We wish to know the biaxial strain in the (100) plane at which the in-plane stress of ZrCu (Cmcm) comes to 4.48 GPa, give or take 0.40 GPa. Calculations with rev-vdW-DF2, carried out in CP2K, will settle the question. Runs are available at -3, -1.5, +1.5 and +3 % only, so the answer must be sought among these settings.

A first calculation at +1.5 % yields 2.41 GPa.

As the current value is too low and more stretching needs more tensile stress, the search moves to +3 %. This gives 4.41 GPa. This meets the target of 4.48 GPa within the tolerance, and the search ends after two runs.